Which of 9 crystals with the rock-salt structure that contain selenium has a mean nearest-neighbour distance of 3.082 Å, within 0.010 Å? We calculate the mean nearest-neighbour distance with HSE06 in the unnamed code, one candidate after another.

We start from the known mean atomic mass of the candidates, listed below.

```
candidate	mean atomic mass (u)
CdSe	96
InSe	97
HgSe	140
NiSe	69
ZnSe	72
GaSe	74
PbSe	143
AlSe	53
MgSe	52
```

For crystals with the rock-salt structure that contain selenium, earlier results link a higher mean atomic mass to a mostly larger mean nearest-neighbour distance, and the search relies on this link.

We begin with InSe, which gives 2.928 Å.

This is too low, so we turn to a crystal with a higher mean atomic mass: HgSe, with 140 u, which gives 2.865 Å.

For HgSe, the result departs from the target despite the rule of thumb. The mean atomic mass alone does not determine the outcome. We continue with PbSe, whose mean atomic mass is higher at 143 u, because the last result is too low. This yields 3.086 Å.

With this value within the tolerance, the search has found its crystal after three runs.